Which of 14 crystals of space group P-43m has an elastic constant C44 of 28.52 GPa, to within 5.00 GPa? To answer this, the elastic constant C44 is calculated candidate by candidate with PBEsol, using Quantum ESPRESSO.

Values of the mean nearest-neighbour distance from earlier calculations are available for all candidates and are listed below.

| candidate | mean nearest-neighbour distance (Å) |
|---|---|
| Na3CaYTe4 | 2.9963 |
| GaIn3As4 | 2.5388 |
| In4Sb3P | 2.6790 |
| AlB3N4 | 1.6372 |
| Al4P3N | 2.1212 |
| GaB3P4 | 2.0407 |
| Zn3CdO4 | 2.0042 |
| Zn3CdS4 | 2.3511 |
| Rb4TiSe4 | 2.8441 |
| GaIn3P4 | 2.4412 |
| Ga3InN4 | 1.9831 |
| Hg4SeS3 | 2.5652 |
| GaIn3N4 | 2.0407 |
| Mg3ZnSe4 | 2.5003 |

In earlier results for crystals of space group P-43m, those with a larger mean nearest-neighbour distance have mostly shown a lower elastic constant C44, and the selection of candidates relies on this. The first candidate is AlB3N4, for which the elastic constant C44 comes out as 295.82 GPa. To bring the value down toward the target, a crystal with a larger mean nearest-neighbour distance is chosen next: Na3CaYTe4, at 2.9963 Å, which gives 5.73 GPa. From the last two results on a straight line, the target lies at about 2.8895 Å in mean nearest-neighbour distance. The run on Rb4TiSe4 (2.8441 Å) gives 5.67 GPa. With Rb4TiSe4 the value moved in the wrong direction, so the mean nearest-neighbour distance alone does not decide the result. Nevertheless, the search is continued. To raise the value toward the target, a crystal with a smaller mean nearest-neighbour distance is chosen next: In4Sb3P, at 2.6790 Å, which gives 28.71 GPa. That agrees with the target of 28.52 GPa closely enough, so this is the crystal in question, and the search stops.